The task is to find the biaxial strain in the (100) plane at which WO3 (P4/ncc) has an in-plane stress of -2.7 GPa, to within 0.6 GPa. I use PBE in VASP for the runs. Calculations can be run at -3, -1.5, +1.5 and +3 %, but not at values in between or beyond these.

Starting at +3 %, I get 5.0 GPa. At this point the result was too high. It is known that more stretching needs more tensile stress, so the next run used -1.5 % and gave -2.8 GPa. The search is complete after two runs, as the result falls within the tolerance.